A target degree of spin polarisation near the Fermi level among crystals of four elements

The question is which of 15 crystals of four elements has a degree of spin polarisation near the Fermi level of 33.8 %, within 3.0 %. The degree of spin polarisation near the Fermi level is calculated one candidate at a time with vdW-DF2 in SIESTA. Before these calculations, all structures had been relaxed with PBEsol. The known mean atomic mass of each candidate is given in the following table.

```
candidate    structure  mean atomic mass (u)
Ti2MnCrO6           R3                 29.87
MnFeNiPt          Pmmm                 91.14
ZnFeCo2Ni4        Pmm2                 59.23
Ti2MnFeO6           R3                 30.25
FeCo2Ni4Ag        Pmm2                 64.54
Fe3CoNiPt           Pm                 80.04
MnCoNiPt          Pmmm                 91.91
MnFe2Co5Pt2       P4mm                 85.15
MnFe2NiPt2      P4/mmm                102.58
Fe3NiCuPt           Pm                 80.81
FeCo2Ni4Au        Pmm2                 75.68
NbCrSiC            R3m                 46.25
MnFe2Ni5Pt2       P4mm                 85.03
MnFe3NiPt           Pm                 79.37
MnNiPdPt          Pmmm                103.78
```

The choice of candidates follows a trend seen in earlier results for crystals of four elements. In these, a higher mean atomic mass usually comes with a lower degree of spin polarisation near the Fermi level.

The calculation for MnNiPdPt comes first. It yields 5.6 %. The target is higher than this result. A candidate with a lower mean atomic mass is therefore chosen. Fe3NiCuPt, at 80.81 u, gives 57.3 %. From a linear estimate through the last two points, the target lies at a mean atomic mass of about 91.25 u. MnFeNiPt, at 91.14 u, comes closest and returns 7.8 %. A straight line through the last two results puts the target at a mean atomic mass of about 85.71 u. Of the crystals left, MnFe2Co5Pt2 comes nearest with 85.15 u, and it gives 20.8 %. The result falls short of the target. So we choose MnFe2Ni5Pt2, whose mean atomic mass is lower at 85.03 u. Its result is 44.5 %. The search ends here without a match. The results so far and the search rule place the wanted crystal at a mean atomic mass between 85.03 u and 85.15 u. None of the untried candidates has a mean atomic mass in that range. The closest result was that of MnFe2Ni5Pt2, at 44.5 %.